At which pressure does TiIr3O8 (C2/m) reach a density of 9.94 g/cm³, within 0.02 g/cm³? PBEsol calculations in Quantum ESPRESSO 7.5 answer this. Runs can be made at 0, 2.5, 5 and 10 GPa only.

The first run, at 5 GPa, gives 10.03 g/cm³.

Pressure raises the density. With the value too high, the search moves to 0 GPa, which gives 9.86 g/cm³.

A straight line through the last two runs reaches the target near 2.4 GPa. The nearest available setting, 2.5 GPa, gives 9.95 g/cm³.

The answer is 2.5 GPa, where the value is 9.95 g/cm³, found in three runs.